Target mean nearest-neighbour distance for HfNi (Cmcm): scan of thickness of a film with (001) faces

The mean nearest-neighbour distance of HfNi (Cmcm) is to reach 2.583 Å within 0.005 Å. The thickness of a film with (001) faces needed is found by calculations with PBE in VASP. The available settings are limited to 4.1, 6.1, 8.1 and 10.2 Å.

At 4.1 Å: 2.494 Å. 6.1 Å is tried next, as the first run, made at the outermost setting, came out too low and left settings on one side only. Result: 2.572 Å.

The step helped but not enough. Continuing to 8.1 Å gives 2.573 Å. Still short of the target after a step the right way. At 10.2 Å, further on, the result is 2.585 Å. The search is complete after four runs, as this result lies within tolerance.